**Locating a wanted effective hole mass among crystals of three elements**

One candidate at a time, calculations with MS2 in VASP determine the effective hole mass until one of 12 crystals of three elements gives 0.91 mₑ within 0.06 mₑ. The geometries rest on a prior relaxation with r2SCAN, a different method from the one used for the values. For each candidate, the band gap is already known from earlier calculations:

| candidate | structure | band gap (eV) |
|---|---|---|
| Mg4Te3Se | P-4m2 | 2.8 |
| Zn2SeS | P3m1 | 1.8 |
| Y2Ti2O7 | C2/m | 4.3 |
| Mg5Cd2Se7 | Immm | 0.7 |
| Si3Ge3N8 | P31c | 3.9 |
| YVS4 | I4_1/amd | 0.9 |
| Ag3BiS3 | R3c | 0.9 |
| Sc5Al2N7 | C2/m | 0.7 |
| Ga2BiSe4 | P4/nnc | 2.3 |
| Mg5Zn2Se7 | Immm | 0.4 |
| Y2Hf2O7 | C2/m | 4.6 |
| YTaO4 | P2_1/c | 2.9 |

In earlier results for crystals of three elements, the effective hole mass is mostly larger when the band gap is larger. The candidates are chosen with this in mind.

The first result, for Sc5Al2N7, is 0.41 mₑ. Too low. A candidate with a larger band gap follows, namely Zn2SeS at 1.8 eV, and yields 0.42 mₑ. Since the value lies below the target, the search picks YTaO4, whose band gap of 2.9 eV is larger. It gives 3.33 mₑ. A straight line through the last two results reaches the target at a band gap near 2.0 eV. Nearest among those left is Ga2BiSe4 (2.3 eV), with a result of 0.87 mₑ. This matches the target of 0.91 mₑ, and the search ends after four runs.